Finding the biaxial strain in the (0001) plane that gives SrSn2As2 (R-3m) a chosen in-plane stress

For SrSn2As2 (R-3m), the in-plane stress should reach −1.01 GPa, within 0.20 GPa. The task is to find the biaxial strain in the (0001) plane at which this happens. Each run is a revPBE+D3(BJ) calculation in CP2K. The set of possible settings is -1.6, -0.8, +0.8 and +1.6 %, and no others can be run.

At +0.8 %, the first run gives 0.84 GPa. So far the result is too high. Since more stretching needs more tensile stress, the next setting should be −1.6 %. The run with −1.6 % gives −1.77 GPa. A linear estimate from the last two runs puts the target near −0.90 %. The closest setting I can use is −0.8 %. The result there is −0.88 GPa. This value is close enough to −1.01 GPa. No further runs are needed.